The question addressed here is at which share of Nb replaced by Ta the formation energy of Nb2As3P (C2/m) reaches −0.5752 eV/atom, within 0.0030 eV/atom. It is answered by PBE calculations in GPAW 26.7.0. The set of settings at which runs are possible is limited to 0, 25, 50, 75 and 100 %.

A first calculation at 25 % gives −0.5592 eV/atom. This exceeds the target. To establish which way the value changes, a second run is made at 75 %, with the result −0.5289 eV/atom.

As the previous step increased the distance from the target, the next run is made at 0 %, on the opposite side, with the result −0.5772 eV/atom. The result is within the tolerance, so the search is complete after three runs.